Here we search among crystals. There are 17 crystals of space group Cm to choose from. We want a band gap of 2.860 eV (within 0.200 eV). Each calculation uses VASP with r2SCAN+rVV10 and covers one candidate. Keep in mind where the structures come from. They were relaxed earlier with PBE.

To guide the choice, we use the mean atomic mass. It is known for all candidates, as listed below.

```
candidate     mean atomic mass (u)
TaNbAl2O8                     38.0
TaNbP2                        84.0
Ni5Pd3Si8                     52.3
CsLiH4SO5                     21.3
Al3GaB2As4P2                  44.5
Fe3NiB4                       33.7
MgCoO2                        28.8
In3SbAsN                      92.5
LuAlO3                        50.0
GaIn3Bi4                     156.3
In3SbAsP                      95.4
Sc2AlGaN4                     30.3
AlBN2                         16.5
GaSb2AsP2                     75.0
ScInO3                        41.6
GaIn3Sb4                     112.7
Al4SbAsP2                     45.8
```

We can use a trend seen in crystals of space group Cm. Those with a higher mean atomic mass mostly have a smaller band gap.

The first candidate is Sc2AlGaN4. Its band gap comes out at 1.434 eV. To bring the value up, the next candidate has a lower mean atomic mass: AlBN2 (16.5 u). The result is 2.731 eV. We have found the crystal we were looking for. The search is over.